This entry follows a search among 12 crystals of four elements for a transverse speed of sound of 1.6 km/s, to within 0.1 km/s. Each candidate was calculated in turn with PBE in GPAW 26.7.0. Previous calculations already provide the mean nearest-neighbour distance for all candidates. They are collected in the table.

| candidate | structure | mean nearest-neighbour distance (Å) |
|---|---|---|
| K2Ca2SbAs | P4mm | 3.174 |
| Na3Li4AgS4 | P-43m | 2.655 |
| Cs2RbGaF6 | Fm-3m | 2.305 |
| Cs2NaYF6 | Fm-3m | 2.421 |
| MgZnSi2O6 | R3 | 1.838 |
| LuZnAlPd | F-43m | 2.838 |
| Sr2HfTiO6 | Fm-3m | 2.160 |
| MoGePbO6 | P312 | 1.999 |
| GaCd2CuS4 | I-42m | 2.397 |
| KLaHf2O6 | P4/mmm | 2.230 |
| Cs2KGaF6 | Fm-3m | 2.283 |
| Ba2NbBiO6 | Fm-3m | 2.245 |

Within crystals of four elements, the mean nearest-neighbour distance and the transverse speed of sound have mostly moved in opposite directions in earlier results: a larger mean nearest-neighbour distance, a lower transverse speed of sound. That helps decide where to look. First in line is Ba2NbBiO6. Its transverse speed of sound is 2.8 km/s. Above the target, so the search turns to a larger mean nearest-neighbour distance. For Na3Li4AgS4, with a mean nearest-neighbour distance of 2.655 Å, the result is 2.4 km/s. Too high, so we looked for a larger mean nearest-neighbour distance. The choice is LuZnAlPd, whose mean nearest-neighbour distance is 2.838 Å, and the result is 1.6 km/s. That settles it. This crystal is the one looked for, after three runs in total.